Tuning the volume per atom of TiSiO4 (I4_1md) through the biaxial strain in the (100) plane

This part of the report searches for the biaxial strain in the (100) plane that gives TiSiO4 (I4_1md) a volume per atom of 9.46 Å³, within 0.02 Å³, based on calculations with PBE in Quantum ESPRESSO. Only the settings -1.5, -0.75, 0, +0.75 and +1.5 % were available for the runs.

Starting at 0 %, the calculation returns 9.35 Å³. Physics gives a clear hint here: stretching a crystal usually gives it more volume. With the value too low, the next setting to try was +0.75 %, and it produced 9.46 Å³. This is close enough to the target of 9.46 Å³, so the search ended after two runs.